Here the goal is a mean nearest-neighbour distance of 2.428 Å for Ga2In3AsP4 (R3m), to within 0.004 Å, by adjusting the pressure. I did the calculations with PBE+D3 in SIESTA. The only settings I can do runs at are 0, 2, 4 and 8 GPa.

I started at 0 GPa and got 2.472 Å. The result so far is too high, and pressure usually brings the atoms closer together. That points to 4 GPa, and the run there gave 2.429 Å. That falls inside the tolerance, and the search took two runs in total.